Finding the right biaxial strain in the (001) plane for a chosen volume per atom in Si3SnO8 (C2)

We look for the biaxial strain in the (001) plane that gives Si3SnO8 (C2) a volume per atom of 15.585 Å³, within 0.070 Å³. Each run is an r2SCAN calculation in VASP 6.6.1. Runs were possible at a fixed set of settings only. These were 0, +1.5, +3 and +4.5 %.

The first run is at +3 %. It gives 16.029 Å³. The search tries 0 % next and gets 15.122 Å³. The reason for this choice is simple. The value was too high, and stretching a crystal usually gives it more volume. A linear estimate from the last two results points to about +1.5 %. We run the closest setting, +1.5 %, and get 15.565 Å³. That meets the target of 15.585 Å³, so the search is over.